A search of crystals that contain zirconium for a prescribed bulk modulus

Calculations with PET-OMAD-S in UPET 0.3.1 are used to find, among 10 crystals that contain zirconium, one with a bulk modulus of 158.0 GPa within 4.0 GPa. Each calculation treats a single candidate. The following table lists the candidates together with their volume per atom, taken from earlier calculations.

```
candidate          structure  volume per atom (Å³)
Zr3CN2                  Immm                  12.1
Zr7HfC2N6                 Pm                  12.0
Zr2Hf3N5                R-3m                  11.5
ZrHfNb2W2               Pmma                  18.7
PbZrO3      cubic perovskite                  14.2
ZrNi2Si2              I4/mmm                  13.4
ZrTaN2                   P-6                  11.9
Zr2TiC3               I4/mmm                  11.9
ZrHfCo4Si4              Cmmm                  13.1
Zr3TiN4                Pm-3m                  11.3
```

Earlier results for crystals that contain zirconium show that those with a larger volume per atom mostly have a lower bulk modulus. This guides the choice of the next candidate.

The first calculation, for Zr2TiC3, yields a bulk modulus of 217.8 GPa. This is too high, so a crystal with a larger volume per atom is taken next: PbZrO3, with a volume per atom of 14.2 Å³. It gives 159.4 GPa. The crystal sought has thereby been found, after two runs in total.